This search determines the strain along [110] under uniaxial stress that brings the mean nearest-neighbour distance of ZrHf2NbO8 (P-4m2) to 2.0533 Å, within 0.0006 Å. Calculations use MACE-MPA-0 and are performed in MACE 0.3.16. Runs are available only at the following settings: -1.5, -0.75, 0, +0.75 and +1.5 %.

Starting at +1.5 %, the result is 2.0646 Å. The current result is too high. It is known that stretching a crystal usually moves its atoms apart. Accordingly, 0 % is chosen next. Result: 2.0594 Å. A straight line through the two most recent results crosses the target at approximately -1.76 %. Calculated at -1.5 %: 2.0531 Å. This meets the target within the tolerance, which concludes the search.

The following table lists the runs above in the order in which they were made.

```
strain (%)  mean nearest-neighbour distance (Å)
1.5                                      2.0646
0                                        2.0594
-1.5                                     2.0531
```